This search looks for an effective electron mass of 0.57 mₑ, within 0.04 mₑ, among 17 crystals that contain silver. Each candidate is calculated in turn with PBEsol in GPAW.

The table gives the band gap of the candidates, taken from earlier calculations.

```
candidate        structure  band gap (eV)
K5AgSe3              P-62m          1.051
LaAgF4                R-3m          2.296
Li2Cu2AgCl5           C2/m          1.061
Ag2GePbSe4             I-4          0.389
Mg3Ag2Se4            P-43m          0.694
AgMo2BiO8              I-4          2.013
Rb2LuAgI6            Fm-3m          1.991
Cs3RbAg2Bi2F12       P-4m2          2.457
Cs2AgBiCl6           Fm-3m          1.550
AgSbO2                C2/m          1.644
Na3Ag3I2O2           P-4m2          0.437
ZnAg2SiS4              I-4          1.542
Cs3AgGe4              Pmmn          0.898
NaAgCl2             P4/mmm          1.131
K2Ag2TeSe             P4mm          0.513
LuAgSe2         P2_12_12_1          0.988
ZnAg2C4S4N4           C2/c          2.995
```

Among crystals that contain silver, those with a larger band gap mostly have a larger effective electron mass, according to earlier results. The search uses this trend.

We start with Li2Cu2AgCl5, which gives 0.35 mₑ. This falls short of the target. The next candidate has a larger band gap. We choose ZnAg2SiS4, with 1.542 eV, which yields 0.19 mₑ. The result for ZnAg2SiS4 moved away from the target, against the rule of thumb. The band gap is therefore not the only factor. The search continues. Since the value is below the target, we try LaAgF4, with a larger band gap of 2.296 eV. This gives 0.60 mₑ. This crystal is therefore the one sought, and the search ends.